**A crystal with the wanted ionisation energy among films that contain tin**

This report tracks a search among 10 films that contain tin for an ionisation energy of 5.016 eV within 0.050 eV, using LDA in SIESTA, one candidate per run. For each candidate, the band gap from earlier calculations is listed below.

```
candidate	crystal structure	film	band gap (eV)
Ge2SnTe3(11-20)	–	13 Å, Sn at the surface	0.2
Ge3Sn(11-20)	R3m	4.2 Å, H-capped	1.7
GeSnSe2(110)	Cmc2_1	8.3 Å	0.8
ZnSnSb2(11-20)	R3m	4.4 Å	0.5
SnC(110)	zinc blende	3.6 Å, H-capped	3.1
ZnSnN2(11-20)	R3m	6.8 Å	0.2
SiSn(100)	Pmma	8.3 Å, H-capped	1.1
Zr2Sn3O10(110)	–	7 Å, Zr at the surface	1.8
SnSiO4(100)	P-42_1m	6.7 Å	1.9
CdSnAs2(11-20)	R-3m	4.0 Å	1.0
```

Among films that contain tin, a larger band gap has mostly gone with a higher ionisation energy in earlier results, and the choice follows this. Ge2SnTe3(11-20) comes first and gives 4.383 eV. Below target. The next candidate, GeSnSe2(110), has a larger band gap of 0.8 eV and gives 4.707 eV. The last two results, joined by a straight line, point to a band gap near 1.4 eV. Among those left, SiSn(100) at 1.1 eV is closest, and it gives 4.630 eV. SiSn(100) goes against the expected trend and lands further from the target, so more than band gap matters here. The search continues. Since the value is too low, we pick Ge3Sn(11-20), whose band gap is larger at 1.7 eV. The result is 5.008 eV. This crystal fits the target within tolerance, so the search stops here.